## Finding the pressure that gives SiC (P3m1) a target lattice parameter c

To find the pressure at which SiC (P3m1) has a lattice parameter c of 24.66 Å (within 0.03 Å), I ran a series of r2SCAN calculations in VASP. The available settings are limited to 0, 5, 10 and 15 GPa, so the answer has to be taken from among these.

At 0 GPa, the calculation gives 25.18 Å. Because pressure usually shortens the lattice parameters, and the current value is too high, the appropriate next step is 5 GPa. The run there gives 25.00 Å.

A straight line through the last two runs reaches the target at about 14.4 GPa. The nearest available setting is 15 GPa, which gave 24.68 Å. This meets the target within the tolerance. The search is complete after three runs.

For completeness, the runs are listed here in the order in which they were done.

\begin{tabular}{lr}
\hline
pressure (GPa) & c (Å) \\
\hline
0 & 25.18 \\
5 & 25.00 \\
15 & 24.68 \\
\hline
\end{tabular}